# Effect of biaxial strain in the (001) plane on the in-plane stress of Co3NiSi8 (I4/mmm), with a target value in view

I search for the biaxial strain in the (001) plane that brings the in-plane stress of Co3NiSi8 (I4/mmm) to 2.07 GPa ± 0.40 GPa, calculating with PET-OMat-S in UPET. The settings I can compute are limited to -2, -1, +1 and +2 %.

I start at -2 % and obtain -3.93 GPa. So far the result is too low. Because more stretching needs more tensile stress, the next run used -1 %. It gives -1.99 GPa. A linear estimate from the two latest runs gives about +1.1 %. The closest setting I can use is +1 %. It gives 1.87 GPa. It matches the target of 2.07 GPa within the tolerance. Search complete.